At what pressure does the density of Zr4Ru2N (Fd-3m) reach 8.69 g/cm³, to within 0.03 g/cm³? We answer this with PBEsol calculations in VASP 6.6.1. Since calculations could be done at 0, 4, 8 and 16 GPa only, the question must be answered among these values.

We begin at 0 GPa and obtain 8.37 g/cm³. Because pressure raises the density and the current value is too low, the search moves to 4 GPa. The result there is 8.54 g/cm³. A straight line through the last two runs reaches the target at about 7.5 GPa. The nearest available setting is 8 GPa, which gives 8.70 g/cm³. This is within the tolerance, so the search ends here.